**Finding the strain along [11-20] under uniaxial stress that gives WMoTe3S (P3m1) the wanted minimum direct gap**

We want the strain along [11-20] under uniaxial stress that brings the minimum direct gap of WMoTe3S (P3m1) to 0.75 eV, allowing 0.01 eV either way. Calculations with rev-vdW-DF2 in VASP 6.6.1 settle this. Calculations are only available at the following settings: -2, -1, 0, +1 and +2 %.

The first run, at 0 %, gives 0.79 eV. We are above the target but do not yet know which way to go, so we also run at −1 %. That gives 0.83 eV. A straight line through the last two runs reaches the target at about +1.0 %. The nearest available setting is +1 %, which gives 0.75 eV. This meets the target of 0.75 eV within the tolerance, so no further runs are needed.